The question was at which biaxial strain in the (0001) plane GaInAsP (R3m) would have a mean nearest-neighbour distance of 2.4800 Å, to within 0.0006 Å. Calculations with GFN1-xTB in tblite were used to answer it. The only settings at which runs could be carried out were -1, -0.5, 0, +0.5 and +1 %.

The search began at 0 %, with a result of 2.4750 Å. At this point the value was too low. From physics, stretching a crystal usually moves its atoms apart. Following this, +0.5 % was run next and gave 2.4775 Å. From a straight line through the two most recent runs, the target lay at about +1.00 %. The next run was made at +1 %, the nearest available setting, and gave 2.4798 Å. As this was close enough to 2.4800 Å, the search was finished.

The following table summarises the runs described above in the order in which they were performed.

```
strain (%)  mean nearest-neighbour distance (Å)
0                                        2.4750
0.5                                      2.4775
1                                        2.4798
```